### Picking one of the crystals of space group I-43m by its density

The task is to pick out, from 9 crystals of space group I-43m, a crystal whose density is 4.18 g/cm³ within 0.08 g/cm³. Each candidate is calculated in turn with PBEsol, using Quantum ESPRESSO 7.5. The mean atomic mass of each candidate is already known and is listed below.

<table>
<tr><th>candidate</th><th>mean atomic mass (u)</th></tr>
<tr><td>Ca4Al6O13</td><td>23.05</td></tr>
<tr><td>K3SbS4</td><td>45.91</td></tr>
<tr><td>Na3TaS4</td><td>47.27</td></tr>
<tr><td>Na3SbO3</td><td>34.10</td></tr>
<tr><td>VTl3S4</td><td>99.04</td></tr>
<tr><td>Na3SbSe4</td><td>63.33</td></tr>
<tr><td>Na3PSe4</td><td>51.98</td></tr>
<tr><td>Na3SbS4</td><td>39.87</td></tr>
<tr><td>Na3SbTe4</td><td>87.64</td></tr>
</table>

The choice was guided by earlier results for crystals of space group I-43m, where those with a higher mean atomic mass mostly had a higher density.

The first calculation, for Na3PSe4, gave 3.63 g/cm³. That is too low, so the next candidate has a higher mean atomic mass: Na3SbSe4, with 63.33 u. It gave 4.13 g/cm³. Since that is close enough to 4.18 g/cm³, this crystal is the one the search was meant to find, and the search ends after two runs.